The target for AlIn2Cu3O6 (C2/m) is a lattice parameter b of 3.0804 Å, within 0.0060 Å. The setting to find is the pressure, and AM05 calculations in SIESTA 5.4.2 are used for it. The available settings are 0, 3, 6 and 12 GPa, and no others.

Run one is at 12 GPa and yields 3.0271 Å. We are too low at the moment. Since pressure usually shortens the lattice parameters, 3 GPa is the sensible next step. It comes out at 3.1118 Å. Going by a straight line through the last two results, the target should be near 6.3 GPa. At 6 GPa, the nearest setting, we get 3.0822 Å. Close enough to the target of 3.0804 Å. The search ends after three runs.